A sequence of runs with MACE-MPA-0 in MACE 0.3.16 is carried out to identify the pressure at which the density of Nb (bcc) equals 9.008 g/cm³ within 0.030 g/cm³. The settings considered here are restricted to 0, 4, 8 and 12 GPa.

The first run, at 0 GPa, yields 8.455 g/cm³.

It is known that pressure raises the density. With the current value too low, the calculation was therefore repeated at 8 GPa, which yielded 8.839 g/cm³.

A linear estimate from the last two runs places the target near 11.5 GPa. The closest setting available is 12 GPa, and it yields 9.003 g/cm³.

The result is therefore sufficiently close to the target of 9.008 g/cm³, and no further runs were needed.